## Which of the films that contain sulfur comes closest to the wanted electron affinity

The question here is which of 10 films that contain sulfur has an electron affinity of 4.715 eV, within 0.100 eV, where the electron affinity is calculated with r2SCAN in the unnamed plane-wave code one candidate at a time. We start from the band gap of each candidate, which earlier calculations provide, as shown in the following table.

```
candidate	crystal structure	film	band gap (eV)
AlAgHg2S4(100)	I-42m	14.4 Å	1.3
RuS2(001)	Pnnm	19.8 Å	0.3
InAg2BS4(100)	I-4	11.1 Å	1.5
Al2CS(11-20)	R3m	3.5 Å	2.3
Mg2SnS3(10-10)	P-3m1	13.1 Å	1.4
Ge2SnTe2S(010)	Cm	8.4 Å	0.9
CdHgTeS(11-20)	R3m	8.9 Å	1.3
Sr4Ca6S5F10(11-20)	–	10 Å, Sr at the surface	3.2
TaAgS3(110)	Cmcm	9.7 Å	0.5
CuSbS2(100)	Pnma	15.0 Å	0.3
```

To pick candidates, we rely on what earlier results for films that contain sulfur show: those with a larger band gap mostly have a smaller electron affinity.

A first calculation for Mg2SnS3(10-10) gives an electron affinity of 2.938 eV.

Below target. The next choice is RuS2(001), with a smaller band gap of 0.3 eV. Its result is 4.709 eV.

This crystal meets the tolerance, and the search closes after two runs.